Finding the biaxial strain in its plane that gives HfTiSe2S2 (single layer) the wanted mean nearest-neighbour distance

For HfTiSe2S2 (single layer), I searched for the biaxial strain in its plane that gives a mean nearest-neighbour distance of 2.4927 Å, within 0.0010 Å. The runs used r2SCAN in the unnamed plane-wave code. The runs are limited to -1.6, -0.8, 0, +0.8 and +1.6 %.

The first run, at 0 %, gives 2.5043 Å.

The current value is too high. The relevant fact here is that stretching a crystal usually moves its atoms apart. Following it, the next setting is -1.6 %. That run gives 2.4922 Å.

That result meets the target within the tolerance. No further runs are needed.